The task is to identify, among 11 crystals of space group R3m, one with a minimum direct gap of 0.7 eV within 0.1 eV. Calculations with B3LYP in VASP 6.6.1 are carried out for one candidate at a time. Before the present calculations, PBEsol had been used to relax the crystal structures.

The search can draw on the mean atomic mass, which is known for each candidate and listed below.

```
candidate    mean atomic mass (u)
ZnPbSeS                        96
Ag2IBr                        106
InGaZnO4                       45
Au2IBr                        150
Ga2AsP                         61
MgHgTeSe                      108
Zn4CdSe5                       77
Cd2SnPb2Te5                   140
Mg5Se2S3                       38
Tl3AsS3                       112
Cu2IBr                         83
```

The choice among the candidates draws on earlier results for crystals of space group R3m, in which those with a higher mean atomic mass mostly have a smaller minimum direct gap. The search started from Mg5Se2S3, for which the calculated minimum direct gap is 4.3 eV. As the value is too high, the search moved to a higher mean atomic mass, taking Au2IBr (150 u). The outcome was 0.7 eV. As this agrees with the target of 0.7 eV, the crystal in question is the one sought, found after two runs.